Tuning the volume per atom of TiN (rock salt) by means of the biaxial strain in the (001) plane

Target: a volume per atom of 9.08 Å³ for TiN (rock salt), within 0.02 Å³. The setting varied is biaxial strain in the (001) plane, and each run is carried out with PBEsol in VASP 6.6.1. No intermediate settings are available, as runs are limited to -1.5, -0.75, 0, +0.75 and +1.5 %.

At 0 %, the initial run yields 9.30 Å³.

At this point the result is too high. It is known that stretching a crystal usually gives it more volume, so the search moves to -0.75 %, obtaining 9.20 Å³.

Drawing a straight line through the two most recent points suggests about -1.65 %. The closest setting that can be used is -1.5 %, yielding 9.09 Å³.

As this falls within the tolerance, the search is complete after three runs.